Searching films with (110) faces that contain tantalum for a chosen surface energy

This entry searches 13 films with (110) faces that contain tantalum for a surface energy of 2.188 J/m². A deviation of 0.080 J/m² is accepted. Each candidate is calculated in turn with MACE-MPA-0 in MACE. The table below lists one value per candidate. That value is the mean nearest-neighbour distance, taken from earlier calculations.

| candidate | crystal structure | film | mean nearest-neighbour distance (Å) |
|---|---|---|---|
| TaNb3(110) | Fm-3m | 9.3 Å | 2.8416 |
| Ta2O5(110) | Cmmm | 14.9 Å | 1.9242 |
| ScTaO4(110) | I4_1md | 7.1 Å | 1.9440 |
| TaNbRu2(110) | P4/mmm | 8.7 Å | 2.6445 |
| TaVWSi6(110) | I4mm | 6.8 Å | 2.5325 |
| ScTaFe(110) | Fmmm | 9.0 Å | 2.4805 |
| TaNb2CN2(110) | I4mm | 6.6 Å | 2.1415 |
| Ta(110) | bcc | 16.4 Å | 2.8399 |
| TaNbW3(110) | I4mm | 6.8 Å | 2.7205 |
| Ta5CoMo4(110) | P4/mmm | 6.8 Å | 2.7072 |
| ScTaGe4(110) | F222 | 6.7 Å | 2.6003 |
| TaMn2Al(110) | Heusler | 6.3 Å | 2.5661 |
| TaReTe2S2(110) | Imm2 | 10.2 Å | 2.4946 |

Among films with (110) faces that contain tantalum, a larger mean nearest-neighbour distance mostly goes with a higher surface energy. This rule comes from earlier results. It is used to pick the next candidate.

For TaVWSi6(110), the first candidate, the surface energy is 1.751 J/m². A result that is too low calls for a larger mean nearest-neighbour distance. The candidate Ta5CoMo4(110) has 2.7072 Å. It yields 2.621 J/m². If the last two results are joined by a straight line, the target corresponds to a mean nearest-neighbour distance of roughly 2.6203 Å. Among those not yet calculated, ScTaGe4(110) (2.6003 Å) is nearest, and the result is 1.287 J/m². The linear estimate from the last two results is a mean nearest-neighbour distance of roughly 2.6725 Å. TaNbRu2(110), with 2.6445 Å, is the closest of those left, and its result is 2.163 J/m². With this result the search is complete after four runs. This crystal is the answer.